This search looks for the strain along [0001] under uniaxial stress at which the minimum direct gap of Sc3In2N5 (R-3m) equals 1.11 eV, to within 0.01 eV. All runs are done with PBEsol in VASP. A run can be set up at -2, -1, 0, +1 and +2 %, but not at any other setting.

A first run at -2 % gives 1.24 eV.

An end setting was tried first, and the value it gave lies above the target. The remaining candidates are therefore all on one side. -1 % is next and yields 1.20 eV.

A straight line through the last two runs reaches the target at about +1.2 %. The nearest available setting is +1 %, which gives 1.11 eV.

This is within the tolerance, and the search ends after three runs.